Crystals of space group P3: search by mean nearest-neighbour distance

This section searches 8 crystals of space group P3 for a mean nearest-neighbour distance of 2.0616 Å within 0.0100 Å, calculating one candidate after another with PBEsol in Quantum ESPRESSO.

The following table gives the known mean atomic mass of all candidates.

| candidate | mean atomic mass (u) |
|---|---|
| Ta2Nb3VN6 | 64.6 |
| Ta4NbVN6 | 79.3 |
| Na4TeSeO6 | 32.9 |
| Ti2GeSnO8 | 34.6 |
| MgZn4CdO6 | 41.2 |
| Al5GaAsPN4 | 30.5 |
| AlGa4InN6 | 42.1 |
| Si3GeO8 | 23.7 |

Earlier results for crystals of space group P3 show that those with a higher mean atomic mass mostly have a larger mean nearest-neighbour distance. This guides the choice of the next candidate.

1. Calculation begins with Ti2GeSnO8, which gives 1.7838 Å.
2. The result falls short of the target. The next candidate has a higher mean atomic mass: Ta2Nb3VN6 (64.6 u), giving 2.0585 Å.

With this result the crystal matches the target of 2.0616 Å within the tolerance, and the search stops.